Zn2GeSnO6 (R3): reaching a target lattice parameter a by varying the pressure

The lattice parameter a of Zn2GeSnO6 (R3) depends on the pressure. Which pressure gives 5.21 Å, within 0.01 Å? PBE calculations in GPAW 26.7.0 are used to find out. Runs are available only at 0, 4, 8, 12 and 16 GPa.

Run 1 at 4 GPa gives 5.18 Å.

So far the value is too low. The search moves to 0 GPa because pressure usually shortens the lattice parameters. Result: 5.21 Å. That is close enough to 5.21 Å. Search done after two runs.